**Using the pressure to reach a target maximum zone-centre phonon frequency without LO shift for HfZn2SnO6 (R3)**

Suppose we need the maximum zone-centre phonon frequency without LO shift of HfZn2SnO6 (R3) to be 756 cm⁻¹, to within 3 cm⁻¹. At which pressure does that happen? Calculations with PBEsol in VASP 6.6.1 can tell us. Before you choose, check which settings are available. The calculations exist only for 0, 4, 8 and 16 GPa.

The first calculation, at 0 GPa, gives 720 cm⁻¹.

With the first run at the end of the range and its value too low, the settings on one side are all that is left. The run with 8 GPa gives 756 cm⁻¹.

That is within the tolerance of the target, so the search is finished.